The goal here is to find, among 9 crystals of space group I4/mmm that contain oxygen, one with a band gap of 3.01 eV, within 0.20 eV. Candidates were calculated one after another with HSE06@PBE in GPAW. The geometries used here come from an earlier relaxation with PBE, not with the method that produced the tabulated values. The table below gives the mean atomic mass of each candidate, which is known beforehand.

| candidate | mean atomic mass (u) |
|---|---|
| Al2O3 | 20.4 |
| Zn2SiO4 | 31.8 |
| Sr4As2O | 73.8 |
| SiO2 | 20.0 |
| Li2Nb2PbO7 | 43.2 |
| Ca4Sb2O | 60.0 |
| Ba2Hf2SO5 | 74.4 |
| CsAgO | 85.6 |
| Mg3ZnO4 | 25.3 |

Within crystals of space group I4/mmm that contain oxygen, the mean atomic mass and the band gap have mostly moved in opposite directions in earlier results: a higher mean atomic mass, a smaller band gap. That helps decide where to look.

First in line is SiO2. Its band gap is 7.06 eV. The result lies above the target. We therefore moved to a higher mean atomic mass and tried Ba2Hf2SO5 (74.4 u), which gives 3.46 eV. A straight-line estimate through the last two results lands at a mean atomic mass of about 81.2 u. Since CsAgO, at 85.6 u, is closest among the rest, it was run next and gave 2.90 eV. This crystal is the one we were looking for, so the search stops here.